Calculations at the r2SCAN level with Quantum ESPRESSO were used to find the biaxial strain in the (111) plane for which the minimum direct gap of Mg2OsH6 (Fm-3m) equals 3.736 eV to within 0.006 eV. The crystal structures had been relaxed beforehand with PBEsol. The available settings are restricted to -1.5, 0, +1.5 and +3 %.

A first run at 0 % gave 3.783 eV. A second run at -1.5 % was made to determine the direction, since the first value was too high. It yielded 3.797 eV. A step in the opposite direction, to +1.5 %, was taken because the previous one had increased the deviation. This gave 3.739 eV. Agreement within the tolerance was thereby reached after three runs, and the search was ended.

The runs described above are summarized below in chronological order.

| strain (%) | minimum direct gap (eV) |
|---|---|
| 0 | 3.783 |
| -1.5 | 3.797 |
| 1.5 | 3.739 |